Finding the pressure that gives VC (rock salt) a target mean nearest-neighbour distance

I wanted to find the pressure at which VC (rock salt) has a mean nearest-neighbour distance of 2.028 Å, give or take 0.003 Å, and used GFN1-xTB in tblite to get there. Keep in mind that I can only compute at 0, 5, 10, 15 and 20 GPa.

First I tried 20 GPa. That gives 2.008 Å.

The result so far is too low, and pressure usually brings the atoms closer together. That points to 10 GPa, and the run there gave 2.034 Å.

Since 10 GPa and 20 GPa bracket the target, the next run was at 15 GPa, between the two. That gives 2.021 Å.

So the search ends without a match. The neighbours 10 GPa and 15 GPa straddle 2.028 Å, and neither is close enough. I would report 10 GPa, which gave 2.034 Å, and note that a linear estimate places the target near 12.3 GPa.